# Screening crystals of space group Cm that contain bromine for a target effective hole mass

Using PBE+D3(BJ) in VASP, we calculate the effective hole mass of 14 crystals of space group Cm that contain bromine one by one until we find an effective hole mass of 2.5 mₑ within 0.1 mₑ.

Before starting, it helps to collect what earlier calculations tell us about the band gap of each candidate:

| candidate | band gap (eV) |
|---|---|
| Be2Br3Cl | 5.5 |
| MgCdBr2Cl2 | 3.3 |
| Be2IBr3 | 4.9 |
| ScCuI3Br | 0.4 |
| NbSeSBr2 | 1.0 |
| MgPbBr2Cl2 | 3.1 |
| ZnCdBr2Cl2 | 3.1 |
| CaMgBr2Cl2 | 4.5 |
| Be2I3Br | 4.1 |
| AsPBr4N2 | 2.1 |
| Mg4I3Br5 | 3.7 |
| Ta2PdBr3N3 | 0.6 |
| AlAgBr2Cl2 | 2.5 |
| AlCuI3Br | 0.6 |

Previous results for crystals of space group Cm that contain bromine indicate that the effective hole mass is mostly larger when the band gap is larger. That helps us choose among the candidates.

1. The first calculation, for MgCdBr2Cl2, gives 1.1 mₑ.
2. The result is below target, so Be2Br3Cl, with a larger band gap of 5.5 eV, is next. It gives 3.3 mₑ.
3. That is too high, so the next candidate has a smaller band gap: Mg4I3Br5, with 3.7 eV. It gives 0.7 mₑ.
4. Fitting a straight line to the last two results points to a band gap of about 4.9 eV. The nearest candidate left is Be2IBr3 with 4.9 eV, and we find 2.5 mₑ.

This is the crystal that meets the target of 2.5 mₑ, so the search is complete.